Here is our question. At which pressure does the change in volume per atom of H5C5N3O (P-1) reach -17.33 %, within 0.60 %? We answer it with vdW-DF3-opt1 calculations in Quantum ESPRESSO 7.5. Keep in mind that only a few settings are available. They are 2, 4, 6 and 8 GPa.

The first run is at 2 GPa. It gives -8.58 %.

The first run sat at one end of the range of settings, and its result came out too high. That leaves settings on one side only. The next run, at 6 GPa, gives -17.13 %. We have hit the target within the tolerance. The search is over.